The band gap of Cu2HgSiTe3Se (Cm) is to be brought to 0.56 eV, within 0.01 eV, by adjusting the biaxial strain in the (100) plane. Each setting is calculated with HSE06 using VASP 6.6.1. The geometries were taken from an earlier relaxation with r2SCAN. Calculations are available only at the following settings: 0, +1, +2 and +3 %.

Starting at 0 %, the result is 0.71 eV. With the first value too high at an end of the available range, all remaining settings lie on one side of it. Next comes +2 %, at which the result is 0.62 eV. On a straight line through the two latest runs, the target falls at about +3.3 %. At +3 %, the nearest setting, the value is 0.56 eV. The result agrees with the target of 0.56 eV within the tolerance, so the search stops here.